Among 13 crystals of three elements, one with a band gap of 1.3 eV is wanted, to within 0.1 eV. The band gap is obtained for each candidate in turn with PBE, using ABINIT 10.8.3.

Known values of mean atomic mass for the candidates are as follows.

| candidate | mean atomic mass (u) |
|---|---|
| NaLiSi2 (Imm2) | 22 |
| KTaSe3 (cubic perovskite) | 91 |
| CsLuS2 (R-3m) | 93 |
| CdZnS2 (P3m1) | 60 |
| Ga5As4P (I-4) | 68 |
| GeSnTe2 (Cm) | 112 |
| AgMo6S8 (R-3) | 63 |
| Ce3GaBr3 (Pm-3m) | 104 |
| YScO3 (P6_3/mmc) | 36 |
| Al5AsP4 (R3m) | 33 |
| MgCN2 (R-3m) | 16 |
| Ga4BiP3 (Amm2) | 73 |
| TiSi3O8 (C2/m) | 22 |

Previous work on crystals of three elements shows that a higher mean atomic mass usually goes with a smaller band gap. Within crystals of three elements, this serves as a guide when choosing which candidate to calculate.

The search starts with Ce3GaBr3, which gives 0.0 eV. Too low, so the search moves to a lower mean atomic mass. Ga4BiP3, at 73 u, yields 0.0 eV. The result is below the target, which points to a crystal with a lower mean atomic mass. YScO3, whose mean atomic mass is 36 u, gives 3.2 eV. On a straight line through the two latest results, the target corresponds to a mean atomic mass of about 58 u. Among the remaining candidates CdZnS2 is nearest, with 60 u. Its value is 1.3 eV. The crystal sought has therefore been found, after four runs.